### Adjusting the mean nearest-neighbour distance of ZrMoN2 (P-3m1) by varying the biaxial strain in the (0001) plane

Here the aim is to adjust the biaxial strain in the (0001) plane until the mean nearest-neighbour distance of ZrMoN2 (P-3m1) comes within 0.002 Å of 2.177 Å. Each run is a calculation with PET-OMAD-S in UPET 0.3.1. It should be kept in mind that runs are possible at -4.5, -3, -1.5 and 0 % and at no other settings.

A first calculation is made at 0 %. The result is 2.200 Å. The value so far is too high. We know that stretching a crystal usually moves its atoms apart, so the next setting to try is -1.5 %. It gives 2.188 Å. Assuming a straight line through the two most recent points, we expect the target at about -2.9 %. The run at -3 %, the nearest available setting, gives 2.176 Å. This is within the tolerance of the target, so the search ends here after three runs.